The search is for a crystal among 12 crystals that contain platinum whose mean nearest-neighbour distance is 2.605 Å, within 0.008 Å. Candidates are calculated one at a time with MACE-MPA-0 in MACE.

The mean atomic mass of each candidate is already known and is listed below.

```
candidate   structure  mean atomic mass (u)
CoPd2Pt            Cm                   117
PtRu2           P-62m                   132
PtTeSe           P3m1                   134
PtTe2           Fd-3m                   150
Ga3In5Pt4       P-43m                   130
CrNiPdPt         P2/m                   103
Ni4Cu5Pt       P4/mmm                    75
Cu2Pt          P2_1/m                   107
Mn2FeNi4Pt       P4mm                    74
Al4NiPtRu2     P4/mmm                    70
Fe2Pt       CdI2 type                   102
FePt3            C2/m                   160
```

For crystals that contain platinum, previous results indicate that the mean nearest-neighbour distance is mostly larger where the mean atomic mass is higher. The search uses this to select candidates. First, Ga3In5Pt4 is calculated. Its mean nearest-neighbour distance comes out as 2.720 Å. The result is too high. The next candidate therefore has a lower mean atomic mass: Ni4Cu5Pt, at 75 u, which gives 2.476 Å. A straight line through the last two results suggests a mean atomic mass near 104 u. CrNiPdPt, at 103 u, is the nearest remaining candidate and yields 2.667 Å. By a linear estimate, a mean atomic mass of about 94 u should meet the target. Among the remaining crystals, Fe2Pt lies nearest with 102 u. Its result is 2.601 Å. It is thus the crystal that was looked for.